We require the pressure that brings the Drude plasma energy of RhO2 (rutile) to 3.720 eV (tolerance 0.004 eV). Runs were made with Quantum ESPRESSO 7.5 at the PBEsol level. Calculations can only be run at the following settings: 0, 1.5, 3 and 6 GPa.

The initial run was made at 6 GPa and gave 3.803 eV. Because the first setting was at the edge of the range and its value was too high, the remaining settings all lie in one direction. 3 GPa follows and returns 3.761 eV. On a linear estimate the target lies at roughly 0.1 GPa, so the next run was at 0 GPa. It gives 3.719 eV. That is close enough to the target, and the search stops at this point.

All calculations referred to above are set out below in the order performed.

```
pressure (GPa)  Drude plasma energy (eV)
6                                  3.803
3                                  3.761
0                                  3.719
```